Finding the biaxial strain in the (10-10) plane that gives MnFe2 (CdI2 type) a target Fermi velocity

The aim is to find the biaxial strain in the (10-10) plane at which MnFe2 (CdI2 type) has a Fermi velocity of 2.724 ×10⁵ m/s (tolerance 0.008 ×10⁵ m/s). Calculations were run with PBEsol in VASP. Before these calculations, all geometries had been optimised using PBE. The available settings are limited to -1.5, -0.75, 0, +0.75 and +1.5 %.

Starting at 0 %, the value obtained is 2.662 ×10⁵ m/s. The value is below the target. With only one point the direction is unclear, so -0.75 % is tried next, giving 2.693 ×10⁵ m/s.

A straight line through the last two runs reaches the target at about -1.50 %. The nearest available setting is -1.5 %, which gives 2.721 ×10⁵ m/s. That lies close enough to 2.724 ×10⁵ m/s, and the search stops after three runs.